Calculations with PBEsol in VASP 6.6.1, performed for one candidate at a time, were used to find which of 16 crystals of space group I-4 has an effective electron mass of 0.192 mₑ, within 0.030 mₑ.

As a starting point, the following table gives the band gap of each candidate from earlier calculations.

| candidate | band gap (eV) |
|---|---|
| CaMgAlAgS4 | 2.16 |
| LiZnPO4 | 4.18 |
| AlGa4N5 | 2.18 |
| Li3AgH8N4 | 1.76 |
| Ga4InAs4P | 0.48 |
| KLi3H8N4 | 2.24 |
| HfSi5N8 | 3.34 |
| LiIn2AgS4 | 1.24 |
| HfSi4GeN8 | 2.49 |
| Zn2CdHgTe4 | 0.49 |
| Al2HgS4 | 2.16 |
| Ba2SiGeN4 | 2.38 |
| NbInS4 | 0.91 |
| LiGa2AgTe4 | 1.03 |
| ScCdSbS4 | 0.91 |
| AgSiBO4 | 2.43 |

The choice of the next candidate was based on earlier results for crystals of space group I-4, in which a larger band gap mostly accompanies a larger effective electron mass.

With CaMgAlAgS4 as the first candidate, the effective electron mass is 0.253 mₑ.

Being too high, the value calls for a smaller band gap. For LiIn2AgS4, with 1.24 eV, the result is 0.182 mₑ.

Accordingly, this is the crystal being sought, found after two runs.